I searched 10 crystals that contain antimony for a volume per atom of 25.41 Å³, allowing 0.50 Å³. The calculations were made with PBEsol in Quantum ESPRESSO 7.5, one candidate after another.

Below is the mean atomic mass of every candidate, which did not need to be calculated:

| candidate | structure | mean atomic mass (u) |
|---|---|---|
| InBSb2 | P3m1 | 92 |
| In2SbP | R-3m | 96 |
| AlGaSbP | Cm | 62 |
| Tl2BiSbS4 | C2/m | 108 |
| Mn2NiPdSb2 | R3m | 86 |
| Ga2In4Sb3As3 | P3m1 | 99 |
| AlInSbAs | Pmm2 | 85 |
| CuSbSeO | R3m | 70 |
| Ba2VSbN4 | P4mm | 63 |
| CsHgSb | P6_3/mmc | 152 |

The search was guided by a trend seen in earlier results for crystals that contain antimony, namely that a higher mean atomic mass mostly comes with a larger volume per atom.

1. The first candidate was Mn2NiPdSb2, for which the volume per atom came out as 17.76 Å³.
2. As the value was too low, I moved to Tl2BiSbS4, whose mean atomic mass of 108 u is higher. It gave 25.48 Å³.

This is the crystal sought. The search took two runs in total.